## Which of the crystals of three elements has the wanted density?

Using PBEsol in GPAW, we calculate the density of 10 crystals of three elements one at a time until one reaches 11.5 g/cm³, within 0.2 g/cm³. We already know the mean atomic mass of every candidate, as the table shows.

| candidate | mean atomic mass (u) |
|---|---|
| CsVO2 (P4/mmm) | 54 |
| VMoB4 (P-6m2) | 32 |
| TaAsP (Cm) | 96 |
| ScNbGe2 (Amm2) | 71 |
| Nb3Al3C4 (P3m1) | 41 |
| Ti2InN (P6_3/mmc) | 56 |
| NaCuI2 (R-3m) | 85 |
| AlBiO3 (R3c) | 57 |
| NiIrGe2 (Pmn2_1) | 99 |
| ZrCdO3 (R3c) | 50 |

Among crystals of three elements, a higher mean atomic mass mostly goes with a higher density, according to earlier results. This guides our next pick.

The first candidate is NaCuI2. It gives 5.2 g/cm³. Too low. A higher mean atomic mass should help, so we try NiIrGe2 (99 u) and get 11.4 g/cm³. This is the crystal we are looking for, so the search stops here.